The target is a transverse strain of −0.4 % for BiSeBr (Pnma), to within 0.1 %. The setting varied is strain along [100] under uniaxial stress, and each run uses PBE+D3(BJ) in VASP. Of all possible settings, only -1.6, -0.8, +0.8 and +1.6 % are covered by calculations.

The search begins at +1.6 %, with a result of −0.7 %.

At this point the value is too low. From physics, a crystal that is stretched in one direction usually shrinks across it, so −0.8 % comes next, with a result of 0.4 %.

The last two runs, joined by a straight line, point to roughly +0.95 %. +0.8 % is the closest setting available and yields −0.4 %.

The search is complete after three runs, since the result lies within the tolerance.